## Density of AlIn3P4 (Amm2) as a function of share of In replaced by Ga

For AlIn3P4 (Amm2), I searched for the share of In replaced by Ga that gives a density of 4.0 g/cm³, within 0.1 g/cm³. The runs used LDA in CP2K 2026.2. At the moment the only settings I can compute are 0, 33.3, 66.7 and 100 %.

I started at 33.3 %. That gives 4.2 g/cm³. That is too high. One run doesn't show which way to go, so I made a second one at 0 %. It gives 4.4 g/cm³.

Drawing a straight line through the last two points puts the target near 67 %. The nearest setting I can use is 66.7 %. It gives 4.0 g/cm³. That result meets the target within the tolerance. No further runs are needed.